This search seeks the pressure for which Co2Ni2Pd (R-3m) has a lattice parameter c of 30.4205 Å, with a tolerance of 0.0400 Å. Each run is a PBEsol calculation performed in VASP 6.6.1. Calculations are available only at the following settings: 0, 5, 10 and 20 GPa.

The search begins at 10 GPa, where the result is 30.2359 Å. The result up to this point is too low. Given that pressure usually shortens the lattice parameters, the setting 0 GPa is examined next. It gives 30.6686 Å.

Drawing a straight line through the two most recent points, one expects the target at roughly 5.7 GPa. The run at 5 GPa, the nearest available setting, gives 30.4405 Å. This value satisfies the tolerance, and the search therefore ends.